Ionisation energy across films with (100) faces: finding a match to the target

The aim is to find, among 11 films with (100) faces, a crystal whose ionisation energy is 7.97 eV to within 0.10 eV. Each candidate is calculated in turn with PBEsol using Quantum ESPRESSO. The candidates and their mean nearest-neighbour distances, as obtained in earlier calculations, are as follows:

```
candidate,crystal structure,film,mean nearest-neighbour distance (Å)
Pb4TeSeS2(100),C2/m,14.0 Å,2.8268
Al3GaInAs5(100),Imm2,8.1 Å,2.4596
CdHg4Te5(100),I-4m2,9.2 Å,2.7709
NaSbO3(100),Pnma,8.2 Å,2.0105
CO2(100),P4_12_12,4.0 Å,1.2439
LiGaO2(100),Pna2_1,8.1 Å,1.8070
ZnCd4Se2S3(100),Imm2,8.2 Å,2.4302
InCd2CuS4(100),I-42m,5.6 Å,2.3692
Ca2SnO4(100),Pbam,8.6 Å,2.1254
Al2In3P5(100),I-4m2,6.1 Å,2.4432
SiGeO4(100),Pmn2_1,4.2 Å,1.6882
```

The choice of candidates is guided by earlier results for films with (100) faces, in which a larger mean nearest-neighbour distance has mostly gone together with a lower ionisation energy.

The first candidate is ZnCd4Se2S3(100), and its ionisation energy comes out at 5.90 eV. The result is too low, so a crystal whose mean nearest-neighbour distance is smaller comes next. That is SiGeO4(100) (1.6882 Å), which gives 7.27 eV. From a straight line through the last two points, the target should lie at a mean nearest-neighbour distance of around 1.3091 Å. CO2(100), at 1.2439 Å, is the closest of those left and gives 8.09 eV. Going by the results so far and the rule that guided the search, the crystal we want should have a mean nearest-neighbour distance somewhere between 1.2439 Å and 1.6882 Å, but none of the candidates still untried falls in that range. The closest result came from CO2(100), at 8.09 eV, so this is where the search ends after three runs.